To find the biaxial strain in the (001) plane at which Ga3AlAs4 (P-4m2) has a minimum direct gap of 0.59 eV (within 0.02 eV), I did a series of PBEsol runs with the unnamed plane-wave code. We can run at -1, 0, +1 and +2 %, but not at anything in between or beyond those.

At 0 %, the starting point, the result was 0.74 eV.

Since the result is above the target and one run says nothing about the direction, I ran a second calculation at +1 %, which came to 0.60 eV.

That falls within the tolerance, so no further runs were needed.